The pressure is varied for TaAlGe2O6 (Fm-3m). The aim is a density of 6.72 g/cm³, with a tolerance of 0.01 g/cm³. VASP computes each run with PBEsol. We can run the calculation at 0, 2, 4, 6 and 8 GPa, and at no other setting.

We start at 0 GPa. The result is 6.65 g/cm³.

The value so far is too low. We know that pressure raises the density. The next setting is therefore 2 GPa. It gives 6.72 g/cm³. This matches the target of 6.72 g/cm³ within the tolerance. The search ends after two runs.